## Matching a target effective hole mass within crystals of space group I-4

The task is to find, among 9 crystals of space group I-4, one with an effective hole mass of 1.760 mₑ within 0.100 mₑ. Each candidate is calculated in turn with PBE in CP2K. All structures come from an earlier relaxation with PBEsol, a different method. For each candidate, earlier calculations provide the minimum direct gap:

| candidate | minimum direct gap (eV) |
|---|---|
| LiIn2AuSe4 | 0.3 |
| NaAuRe2O8 | 1.3 |
| LaScNb2O8 | 3.5 |
| AlCuSn2P4 | 0.7 |
| HfC5N8 | 1.5 |
| BPS4 | 2.4 |
| AlGa4N5 | 2.2 |
| AlGa4Sb5 | 0.4 |
| AlGa4P5 | 2.1 |

For crystals of space group I-4, earlier results suggest that a larger minimum direct gap mostly comes with a larger effective hole mass. The candidates are picked with this in mind.

For AlGa4N5, the first candidate, the calculation gives 0.431 mₑ. Below the target: a larger minimum direct gap is needed, and LaScNb2O8, at 3.5 eV, gives 1.730 mₑ. The search therefore ends here, after two runs, with the crystal that reaches 1.760 mₑ.